## The minimum direct gap of crystals that contain indium and the search for a target value

The aim was to find, among 11 crystals that contain indium, a crystal with a minimum direct gap of 1.39 eV within 0.08 eV. Calculations used LAK in VASP 6.6.1, one candidate after another. The structures used here had been relaxed with PBE.

For each candidate, the table gives the known mean atomic mass.

```
candidate          mean atomic mass (u)
Ga3InN4 (P-6m2)                   47.50
AlGaIn2As4 (Cm)                   78.25
YInN2 (P4/mmm)                    57.94
AlGa6InN8 (P-42m)                 42.01
Sc3InO6 (R3)                      34.57
In2O3 (R3m)                       55.53
Sc2Ga2InN5 (R-3m)                 41.42
YIn3N4 (Pm-3m)                    61.17
Sc4InN5 (R3m)                     36.47
Ga4In2As5P (Pm)                   76.18
InAlSb2 (R3m)                     96.33
```

The choice of candidates followed a trend from earlier results for crystals that contain indium. In these, the minimum direct gap mostly falls as the mean atomic mass rises.

1. The first calculation, for InAlSb2, gives 0.85 eV.
2. The value is too low. The next candidate, AlGaIn2As4, has a lower mean atomic mass of 78.25 u and gives 0.90 eV.
3. To raise the result, we chose YIn3N4, whose mean atomic mass is lower (61.17 u). This gives 0.42 eV.
4. With YIn3N4, the value moved away from the target. The mean atomic mass is therefore not all that matters, and we continued the search. To raise the result, we chose Ga3InN4, whose mean atomic mass is lower (47.50 u). This gives 1.42 eV.

The result lies within the tolerance. This crystal is the one sought for a target of 1.39 eV, found after four runs.